Matching a required volume per atom among crystals of space group P4/mmm that contain rhenium

Which of 12 crystals of space group P4/mmm that contain rhenium has a volume per atom of 17.26 Å³, within 0.40 Å³? The volume per atom is calculated with PBE in the unnamed plane-wave code for one candidate at a time. For all candidates, the mean atomic mass is known beforehand. It is listed below.

```
candidate  mean atomic mass (u)
PtReB                       131
ReB                          99
Be3ReH                       43
KRe3                        149
Tl2Re                       198
RbRu2Re3                    141
CsRe3                       173
Cu3Re                        94
ReP2                         83
ZnReH                        84
Re                          186
RbReB2                       73
```

For crystals of space group P4/mmm that contain rhenium, previous results indicate that the volume per atom is mostly larger where the mean atomic mass is higher. The search uses this to select candidates.

1. The first candidate is Be3ReH, whose volume per atom comes out as 10.25 Å³.
2. Too low a result calls for a higher mean atomic mass. The choice falls on PtReB, whose mean atomic mass is 131 u, and it gives 13.10 Å³.
3. The value falls short of the target, so the search moves to a higher mean atomic mass, taking Re (186 u). Its result is 17.15 Å³.

It is thus the crystal that was looked for.